## Which of the films with (0001) faces has the electron affinity we are after?

The task is to find which of 12 films with (0001) faces has an electron affinity of 1.219 eV, within 0.100 eV. We shall calculate the electron affinity with HSE06@PBE in GPAW 26.7.0, taking one candidate after another. Before these calculations, the crystal structures were relaxed with a different method, LDA. The table below lists the band gap of each candidate, taken from earlier calculations.

```
candidate,crystal structure,film,band gap (eV)
GaInO3(0001),R-3,4.7 Å,2.984
CdSnO3(0001),–,"15 Å, Cd at the surface",3.113
MgCd2Sn3O9(0001),–,"15 Å, Mg at the surface",3.300
LiNbO3(0001),–,"9 Å, Li at the surface",5.988
Si3N4(0001),P6_3/m,7.2 Å,3.299
GaP(0001),R-3m,6.3 Å,2.206
Al3InO6(0001),–,"9 Å, In at the surface",3.525
KLiNb2O6(0001),–,"9 Å, K at the surface",4.080
Si15P2N18(0001),–,"7 Å, P at the surface",2.781
LiNb2HO6(0001),–,"9 Å, H at the surface",5.276
In2O3(0001),R-3c,4.8 Å,2.748
Al2O3(0001),R-3c,10.8 Å,6.386
```

We can use earlier results for films with (0001) faces here: those with a larger band gap mostly have a smaller electron affinity, so this guides the choice.

The search starts with Si3N4(0001), for which we obtain 3.315 eV. We are above the target, so we go to LiNb2HO6(0001), whose band gap is larger at 5.276 eV. This gives 3.777 eV. For LiNb2HO6(0001), the result moved away from the target, not towards it. The band gap clearly does not tell the whole story, so the search goes on. Since the value is too high, we look for a larger band gap. Al2O3(0001) has 6.386 eV, and its result is 1.282 eV. That falls within the tolerance, so the search among the crystals is complete.